The task is to find which of 9 crystals of space group P-3m1 reaches a transverse speed of sound of 1.86 km/s ±0.09 km/s. Candidates are run one by one with PET-OMAD-S in UPET 0.3.1. The mean atomic mass is already known for each candidate:

```
candidate	mean atomic mass (u)
BaMg2Bi2	120.78
Zr2Nb4C3	65.57
Ca2MgTe3	81.21
InAuPd2	131.16
TaNbN2	75.47
SrIn2H2	63.86
BaSr2Hg3	152.39
ZrTiVN3	38.68
SrMg2As2	57.21
```

The choice uses a trend from earlier results for crystals of space group P-3m1: where the mean atomic mass is higher, the transverse speed of sound is mostly lower.

First up: Zr2Nb4C3, giving 2.76 km/s. Too high. A higher mean atomic mass should help, so Ca2MgTe3 (81.21 u) comes next and yields 2.42 km/s. Since the value is too high, the next candidate is InAuPd2, whose mean atomic mass is higher (131.16 u). Result: 1.65 km/s. A linear estimate from the last two points gives a mean atomic mass of about 117.54 u. BaMg2Bi2 (120.78 u) is nearest and gives 1.82 km/s. This crystal fits, so the search stops.